To settle which strain along [110] under uniaxial stress yields a volume per atom of 11.905 Å³ for SnO2 (rutile), within 0.009 Å³, a series of rigid-ion Morse calculations was run in LAMMPS. Because runs can only be performed at -0.8, 0, +0.8 and +1.6 %, the question comes down to choosing among these settings.

At +0.8 %, the opening run comes out at 12.030 Å³.

So far the result is too high. Physics offers a guide here: stretching a crystal usually gives it more volume. Following that hint, the next run uses -0.8 % and yields 11.905 Å³.

That falls inside the tolerance, which brings the search to a close.